Using Quantum ESPRESSO with PBEsol, effective hole mass is calculated candidate by candidate to find which of 10 crystals of three elements reaches 2.0 mₑ within 0.1 mₑ. As a starting point, the table below gives the band gap of each candidate from earlier calculations.

```
candidate  structure  band gap (eV)
GaIn2P3         Imm2            0.8
TaInO4          P2/c            3.6
SrCa2N2        P-3m1            1.7
Na3LiS4        P-6m2            1.1
ZnCd3Te4       P-43m            0.7
Nb2Pb2O7       Fd-3m            1.1
ZrTi3O8        I-42m            2.5
K3ZnH5        I4/mcm            3.5
MnSiN2        Pna2_1            1.4
CdPbSe2          R3m            1.0
```

Earlier results for crystals of three elements indicate that those with a larger band gap mostly have a larger effective hole mass, which is used to guide the search.

For Nb2Pb2O7, the first candidate, the calculated effective hole mass is 1.7 mₑ.

Next is SrCa2N2, whose band gap of 1.7 eV is larger. Its result is 1.4 mₑ.

Against expectation, SrCa2N2 moves the result away from the target, so more than band gap is at work. The search proceeds. A larger band gap is needed, and ZrTi3O8 (2.5 eV) is calculated next, returning 1.4 mₑ.

Since the value is too low, K3ZnH5 is tried next, having a larger band gap of 3.5 eV. It yields 1.5 mₑ.

Since the value is too low, TaInO4 is tried next, having a larger band gap of 3.6 eV. It yields 2.0 mₑ.

With this, the crystal sought is found after five runs.